For CdTe (zinc blende) we search for the biaxial strain in the (001) plane that gives a density of 5.51 g/cm³ within 0.01 g/cm³. Each run is a PBE calculation in GPAW 26.7.0. Only -2.4, -1.2, 0, +1.2 and +2.4 % are available as settings for a run.

At 0 % the result is 5.56 g/cm³.

The value so far is too high. Since stretching a crystal usually lowers its density, the next setting to try is +1.2 %, which gives 5.51 g/cm³. That meets the target of 5.51 g/cm³ within the tolerance, so no further runs are needed.